Which of these 10 crystals of three elements has a band gap of 4.545 eV, within 0.200 eV? We calculate the band gap for one candidate at a time, using r2SCAN in GPAW 26.7.0. A different method, LDA, was used earlier to relax the crystal structures. We already have the mean atomic mass for all candidates, as listed here:

| candidate | mean atomic mass (u) |
|---|---|
| HfSiO4 (I-4m2) | 45.10 |
| Al3InN4 (Pm-3m) | 31.47 |
| In2AsP (Pmn2_1) | 83.88 |
| SrMgO2 (R-3m) | 35.98 |
| YTi2Ga4 (I4/mmm) | 66.22 |
| Mg4Te3Se (P3m1) | 69.87 |
| BaCuP (P6_3/mmc) | 77.28 |
| CuScO2 (P6_3/mmc) | 35.12 |
| Si2GeN4 (P2_1/m) | 26.40 |
| InTlTe2 (I4/mcm) | 143.60 |

For crystals of three elements, a higher mean atomic mass mostly goes with a smaller band gap, as earlier results show. That helps us decide which candidate to try.

1. First we calculate SrMgO2 and get a band gap of 4.196 eV.
2. That is too low, so next we try a crystal with a lower mean atomic mass: Si2GeN4, whose mean atomic mass is 26.40 u. It gives 4.500 eV.

That is the crystal we wanted. The search ends here.